Selecting from crystals that contain tantalum by formation energy

Target: a formation energy of -0.4518 eV/atom, within 0.0600 eV/atom. Candidates: 9 crystals that contain tantalum. Method: PET-OMat-S+D3(BJ) in UPET, one candidate per run.

Earlier calculations provide the following values of volume per atom.

| candidate | volume per atom (Å³) |
|---|---|
| TaNbBr5Cl3 (P1) | 27.561 |
| TaReS4 (Pm) | 17.822 |
| TaIrTe4 (Pmn2_1) | 25.222 |
| TaP2 (C2/m) | 15.480 |
| TaNbSb2 (C2) | 20.783 |
| YTaBr8 (P2) | 32.615 |
| TaNbSb2 (Cc) | 20.784 |
| TaBiCl8 (P2) | 29.196 |
| TaSbCl8 (Cmmm) | 27.265 |

Earlier results for crystals that contain tantalum show that a larger volume per atom mostly goes with a lower formation energy. This guides the choice.

A first calculation, for TaSbCl8, gives -1.2631 eV/atom. Below the target, the search moves to a smaller volume per atom and takes TaNbSb2 (Cc) (20.784 Å³). This gives -0.0828 eV/atom. Too high, so a crystal with a larger volume per atom is tried: TaIrTe4, at 25.222 Å³, which gives -0.3538 eV/atom. We report a negative result. Based on the data and the selection rule, the sought crystal should have a volume per atom from 25.222 Å³ to 27.265 Å³. The remaining candidates all lie outside this interval. TaIrTe4 came closest, with -0.3538 eV/atom.